# Determination of the biaxial strain in the (001) plane required for a given mean nearest-neighbour distance of In4SbAs3 (Amm2)

We determine the biaxial strain in the (001) plane for which the mean nearest-neighbour distance of In4SbAs3 (Amm2) comes to 2.6359 Å, within 0.0020 Å, by a sequence of calculations with PBEsol+D3 in SIESTA. At settings other than -4.5, -3, -1.5 and 0 %, no runs could be done.

At 0 %, the first calculation yields 2.6582 Å. It is known that stretching a crystal usually moves its atoms apart. With the current value too high, the search therefore moves to -1.5 %, where the result is 2.6477 Å.

Drawing a straight line through the two most recent results gives an estimate of about -3.2 %. At the nearest available setting, -3 %, the value is 2.6371 Å. Since this value satisfies the tolerance, the search terminates after three runs.